## Screening crystals that contain molybdenum by minimum direct gap

Using PBEsol in FLEUR MaX-R8.1, we search 11 crystals that contain molybdenum for one with a minimum direct gap of 1.50 eV, allowing a deviation of 0.03 eV. Candidates are calculated one at a time. The structures used here come from an earlier relaxation with rev-vdW-DF2, not with the method of the present calculations.

Here are the candidates with their mean atomic mass, which is known in advance.

```
candidate	structure	mean atomic mass (u)
WMoTe2Se2	P-6m2	115
MoTeSe	P-6m2	101
WMoTe2SeS	P3m1	108
WMoSe4	P-3m1	99
MoS2	P6_3/mmc	53
WMoTe3Se	P3m1	124
MoSe2	R3m	85
MoTe2	P6_3/mmc	117
WMoTeSe3	P3m1	107
WMoTe4	P-6m2	132
WMo3Te7Se	P3m1	120
```

The choice of candidate is guided by earlier results for crystals that contain molybdenum, in which a higher mean atomic mass mostly came with a smaller minimum direct gap.

1. The search starts with WMo3Te7Se, which gives 0.65 eV.
2. The value falls short of the target, so we go to a lower mean atomic mass. For MoS2 (mean atomic mass 53 u), the result is 1.66 eV.
3. Since the result is above the target, we look for a higher mean atomic mass. MoSe2, at 85 u, gives 1.50 eV.

Since this is close enough to 1.50 eV, we have found the crystal and stop here after three runs.